**Finding the biaxial strain in the (001) plane at which LaH2 (fluorite) reaches a target density**

At which biaxial strain in the (001) plane does the density of LaH2 (fluorite) reach 5.049 g/cm³, within 0.009 g/cm³? This section answers the question with PBE calculations in SIESTA. Calculations are available only at 0, +1, +2 and +3 %.

The first run, at 0 %, gives 5.154 g/cm³.
It is known that stretching a crystal usually lowers its density. Given a result that is too high, the search continued with +1 %, which gave 5.108 g/cm³.
A straight line through the previous two results crosses the target at about +2.3 %. Taking the nearest available setting, +2 %, yields 5.064 g/cm³.
Moving further in the same direction, to +3 %, gives 5.021 g/cm³.
No available setting meets the tolerance. The results for +2 % and +3 %, which are neighbours, bracket the target of 5.049 g/cm³ without reaching it. Of the two, +2 % comes closest at 5.064 g/cm³. Linear interpolation places the target at about +2.3 %.